A screen of crystals of space group P4/mmm by formation energy

Which of 10 crystals of space group P4/mmm has a formation energy of -0.38 eV/atom, within 0.08 eV/atom? The formation energy was calculated for one candidate at a time with PBEsol in the unnamed code.

The following table gives the previously known mean atomic mass for every candidate.

| candidate | mean atomic mass (u) |
|---|---|
| Zr3AlIn2 | 88.4 |
| CoNi2PtRu4 | 97.0 |
| HfSnPb2O6 | 80.8 |
| Ta4WMo5 | 138.7 |
| AlGa4Co5 | 60.1 |
| Zr2TiNbN4 | 47.4 |
| MnFeCoNi5 | 57.9 |
| Sr2ZrNbO6 | 45.5 |
| NaFeBr4 | 66.4 |
| NbGaCo2 | 70.1 |

For crystals of space group P4/mmm, earlier results indicate that the formation energy is mostly higher where the mean atomic mass is higher. The choice of candidates follows this tendency.

For Sr2ZrNbO6, the first candidate, the calculated formation energy is -3.11 eV/atom. The next candidate is CoNi2PtRu4, selected for its higher mean atomic mass of 97.0 u, since the previous value was too low. Its result is 0.15 eV/atom. The last two results define a straight line. It reaches the target at a mean atomic mass of about 88.6 u. Among those left, Zr3AlIn2 is closest, at 88.4 u, and gives -0.42 eV/atom. This is the crystal that was looked for, and the search concludes after three runs.